Finding the right biaxial strain in the (010) plane for a target density of TiSiN2O (Cc)

We want to find the biaxial strain in the (010) plane at which TiSiN2O (Cc) has a density of 2.862 g/cm³, to within 0.005 g/cm³. The calculations use PBEsol in SIESTA. Calculations can be done at -1.2, 0, +1.2 and +2.4 % and at no other settings.

We start at 0 % and get 2.822 g/cm³.

So far the result is too low. We know that stretching a crystal usually lowers its density. That points us to -1.2 %, and this run gives 2.861 g/cm³.

That is within the tolerance, so the search ends here after two runs.